# Finding the number of layers that gives MoS2 (P6_3/mmc) a chosen band gap

The task here is to find the number of layers that brings the band gap of MoS2 (P6_3/mmc) to 0.96 eV, with a tolerance of 0.05 eV. The answer comes from calculations with LDA using GPAW. Before these calculations, the structures had been relaxed with another method, PBE+D3(BJ). Calculations are available only at the following settings: 1, 2, 3 and 5 layers.

The first run, at 2 layers, gives 1.14 eV. This is too high, and a single run does not show which way to go. So a second run is made at 5 layers. It gives 0.80 eV. The results at 2 layers and 5 layers enclose the target. We therefore run at 3 layers, in between, and get 0.95 eV. The search therefore ends after three runs, since the result is within the tolerance.

The following table gathers every run from this section, in the order in which it was performed.

| layers | band gap (eV) |
|---|---|
| 2 | 1.14 |
| 5 | 0.80 |
| 3 | 0.95 |